### Selecting from crystals of space group Cm by band gap

Given 15 crystals of space group Cm, we look for one whose band gap equals 2.274 eV within 0.100 eV, calculating candidates one by one with HSE06 in VASP 6.6.1. Before the calculations, each structure was relaxed using PBE.

The table lists the known mean atomic mass of every candidate.

| candidate | mean atomic mass (u) |
|---|---|
| Li2CuTeS3I | 53.51 |
| Ga4Sb2AsP | 78.54 |
| MgMnS2 | 35.84 |
| Sb2Te2Se | 115.54 |
| Ge5Te4S | 90.56 |
| ZrHf2SiO8 | 50.36 |
| MgZn5O6 | 37.27 |
| Al6Sb3As2P | 59.00 |
| Al6SbAs3P2 | 47.53 |
| Ge6Sn3Te3Se4S2 | 86.37 |
| AlGaIn2O6 | 42.23 |
| Al3Ga2As2P3 | 46.32 |
| GeSnTe2 | 111.63 |
| La4TeS3O4 | 70.28 |
| Al6Sb3AsP2 | 55.34 |

For crystals of space group Cm, earlier results indicate that the band gap is mostly smaller where the mean atomic mass is higher. The choice of candidates follows this trend.

We begin with Ga4Sb2AsP and obtain 0.000 eV. The result is below target, so a lower mean atomic mass is called for. MgMnS2 has 35.84 u and comes out at 2.318 eV. Since this agrees with the target 2.274 eV, the crystal sought has been found.